## Screening crystals that contain platinum by maximum zone-centre phonon frequency without LO shift

For 9 crystals that contain platinum, MACE-MPA-0 calculations in MACE determine the maximum zone-centre phonon frequency without LO shift one crystal at a time until one matches 256.9 cm⁻¹ within 5.0 cm⁻¹.

Earlier calculations supply these values of the mean nearest-neighbour distance for the candidates:

```
candidate	structure	mean nearest-neighbour distance (Å)
PtRh5B6	R32	2.10
Pt3Ir5WMo7	Pm	2.71
AlPtRu	Cmcm	2.63
MnFePd3Pt3	P2/m	2.76
Fe3Ni2Pt	Pmma	2.54
CoPtSi4	P4/mmm	2.36
CoNi2Pt	P2/m	2.58
CaZn5CdPt5	P3m1	2.67
CdPtRhBi	F-43m	2.93
```

In earlier results, crystals that contain platinum whose mean nearest-neighbour distance is larger mostly show a maximum zone-centre phonon frequency without LO shift that is lower. The choice of candidates relies on this.

We start with Pt3Ir5WMo7, whose maximum zone-centre phonon frequency without LO shift comes out as 217.7 cm⁻¹. That is too low, so the next candidate has a smaller mean nearest-neighbour distance: AlPtRu, at 2.63 Å. It gives 277.7 cm⁻¹. From a straight line through the last two points, the target lies at a mean nearest-neighbour distance near 2.66 Å. The nearest remaining crystal, CaZn5CdPt5 at 2.67 Å, returns 256.7 cm⁻¹. This crystal meets the target, and the search ends.